Among 14 films with (110) faces, one is sought whose electron affinity lies within 0.1 eV of 1.9 eV. Candidates are calculated one after the other, using PBE in GPAW 26.7.0.

The mean nearest-neighbour distances of the candidates come from earlier calculations. They are as follows.

| candidate | crystal structure | film | mean nearest-neighbour distance (Å) |
|---|---|---|---|
| Mg2As2O7(110) | C2/m | 10.3 Å | 1.78 |
| ZnGeAs2(110) | I-42d | 6.1 Å | 2.44 |
| In2Ge2O7(110) | C2/m | 5.3 Å | 1.85 |
| GaAgSe2(110) | I-42d | 6.4 Å | 2.45 |
| SrS(110) | rock salt | 4.2 Å | 2.81 |
| Li3Sb(110) | Fm-3m | 13.9 Å | 2.75 |
| GaAs(110) | zinc blende | 22.4 Å | 2.49 |
| SiGeO4(110) | C222_1 | 10.1 Å | 1.68 |
| SiS2(110) | I-42d | 9.5 Å | 2.10 |
| ZnS(110) | zinc blende | 7.7 Å | 2.30 |
| ZrCoBi(110) | half-Heusler | 11.0 Å | 2.59 |
| GaCuSe2(110) | I-42d | 8.1 Å | 2.39 |
| NaC(110) | I4_1/acd | 12.0 Å | 1.91 |
| CsKI2(110) | – | 11 Å, K at the surface | 3.61 |

The choice is guided by earlier results for films with (110) faces. In these, a larger mean nearest-neighbour distance mostly comes with a smaller electron affinity.

The first candidate is SiGeO4(110). Its electron affinity comes out at 4.5 eV. Above the target. The search turns to SrS(110), whose mean nearest-neighbour distance is 2.81 Å, a larger value. Its result is 2.0 eV. The search ends with this crystal, after two runs. Its result is within the tolerance.